The task is to find the biaxial strain in the (001) plane at which the strain normal to the plane of Ta3Nb4VN8 (Cm) reaches −0.5 %, within 0.1 %. Calculations with r2SCAN in the unnamed plane-wave code answer this. Calculations are available only at -2.4, -1.2, +1.2 and +2.4 %.

At −2.4 %, the first run gives 1.1 %.

A result that is too high calls for a change of setting. The change is chosen because a crystal that is stretched in a plane usually gets thinner across it. +1.2 % is taken next. It yields −0.5 %.

The tolerance is met. The search took two runs in total.